Using UPET with PET-OMAD-S, candidates from 16 films with (11-20) faces are calculated one by one until one has a surface energy of 0.93 J/m² within 0.10 J/m².

From earlier calculations, each candidate has a known mean nearest-neighbour distance:

```
candidate           crystal structure    film  mean nearest-neighbour distance (Å)
GaInBi2(11-20)                   P3m1   9.4 Å                                 2.77
GaBSb2(11-20)                     R3m   8.1 Å                                 2.34
ZrTiN2(11-20)                    R-3m   6.2 Å                                 2.03
Sc2CuGeN4(11-20)                P-6m2   5.1 Å                                 1.92
BeGeAs2(11-20)                    R3m   3.8 Å                                 2.26
ScTiCN(11-20)                     R3m   9.4 Å                                 2.03
GaInAs2(11-20)                   P3m1   8.3 Å                                 2.50
HfTaNb2C3(11-20)                  R3m   7.9 Å                                 2.12
Al2Ga2InAs5(11-20)                R3m   4.1 Å                                 2.43
Si3C(11-20)                       R3m   6.8 Å                                 1.98
BN(11-20)                    wurtzite   3.8 Å                                 1.46
GaInBiAs(11-20)                   R3m  13.2 Å                                 2.57
PdTeSe(11-20)                    P3m1   7.9 Å                                 2.55
OsMo(11-20)                   WC type   8.3 Å                                 2.58
Hf2SN2(11-20)                P6_3/mmc   5.4 Å                                 2.14
NaYS2(11-20)                     R-3m   6.0 Å                                 2.67
```

Among films with (11-20) faces, earlier results show that a larger mean nearest-neighbour distance mostly goes with a lower surface energy, and the choice follows this.

With ScTiCN(11-20) as the starting point, the result is 2.87 J/m². With the value too high, NaYS2(11-20) is tried next for its larger mean nearest-neighbour distance of 2.67 Å. Result: 0.99 J/m². That matches the target of 0.93 J/m², so this is the crystal the search was looking for. Total: two runs.